# Matching a chosen ionisation energy among films that contain lead: a worked exercise

The task is to find, among 9 films that contain lead, a crystal with an ionisation energy of 7.3 eV, within 0.1 eV. The ionisation energy is computed for one candidate after another, using HSE06@PBE in GPAW 26.7.0. All crystal structures had been optimized with PBE before the calculations.

Earlier calculations give the band gap of each candidate. The table below lists these values.

| candidate | crystal structure | film | band gap (eV) |
|---|---|---|---|
| CaPbB4C4(100) | I422 | 5.4 Å | 1.23 |
| CdPbSeS(11-20) | R3m | 4.1 Å | 2.69 |
| K2Pb2SbP(11-20) | P3m1 | 4.4 Å | 1.26 |
| CdPbTeSe(11-20) | R3m | 4.4 Å | 2.69 |
| HfPbS3(010) | Pnma | 3.8 Å | 3.42 |
| Cs2PbCl6(110) | Fm-3m | 7.7 Å | 2.74 |
| Pb2TeSe(11-20) | R-3m | 9.0 Å | 1.50 |
| PbCO3(001) | Pnma | 8.6 Å | 4.95 |
| LiPbIO(010) | C2/m | 4.1 Å | 4.08 |

Among films that contain lead, a larger band gap mostly goes with a higher ionisation energy. This is known from earlier results. It helps us choose the next candidate.

Step 1: calculate HfPbS3(010). The result is 7.0 eV. The last result lies below the target. We pick LiPbIO(010), since its band gap of 4.08 eV is larger. Its result is 6.0 eV. This is unexpected. The result for LiPbIO(010) is further from the target, although its band gap pointed the other way. Other factors besides the band gap must matter. We carry on. We are below the target. We therefore move to a larger band gap. The candidate PbCO3(001) has 4.95 eV and gives 7.3 eV. The tolerance is met. We have found the crystal after three runs.